### Adjusting biaxial strain in the (0001) plane to reach a chosen density in Cu (hcp)

Aim: find the biaxial strain in the (0001) plane at which the density of Cu (hcp) reaches 9.082 g/cm³, within 0.020 g/cm³. Calculations with EAM in LAMMPS answer this. Runs are possible only at -2, -1, 0, +1 and +2 %.

At 0 %, the first run gives 8.961 g/cm³.

The value so far is too low. Since stretching a crystal usually lowers its density, the next setting is −2 %. It gives 9.189 g/cm³.

The last two runs define a straight line. It meets the target near −1.1 %. The closest setting is −1 %, which gives 9.072 g/cm³.

This matches 9.082 g/cm³ within the tolerance. The search stops after three runs.